Which of 12 crystals of space group P-43m has a volume per atom of 17.5 Å³, within 0.6 Å³? Candidates are calculated one at a time with PBEsol in CP2K 2026.2.

Known mean atomic mass for all candidates:

```
candidate    mean atomic mass (u)
MgIn4P4O                     62.3
GaIn3Sb4                    112.7
Ge7C                         65.1
CuBC4N4                      17.8
La4MgP4O                     72.0
Hf4PdPt3Ge4                 141.3
TaCu3Te4                    110.2
TaCu3Se4                     85.9
Sn7C                        105.4
AlGa7Pt4                    107.9
LiBF4                        15.6
Si7C                         26.1
```

Among crystals of space group P-43m, earlier results show that a higher mean atomic mass mostly goes with a larger volume per atom. This guides the choice of candidates. The first candidate is Ge7C, with a volume per atom of 20.5 Å³. Too high. A candidate with a lower mean atomic mass is next, MgIn4P4O (62.3 u), which gives 20.7 Å³. The step to MgIn4P4O led away from the target, which shows that mean atomic mass is only a rough guide. The search proceeds. To lower the result, Si7C is tried, with a lower mean atomic mass of 26.1 u. It gives 17.3 Å³. This crystal is the match, found after three runs.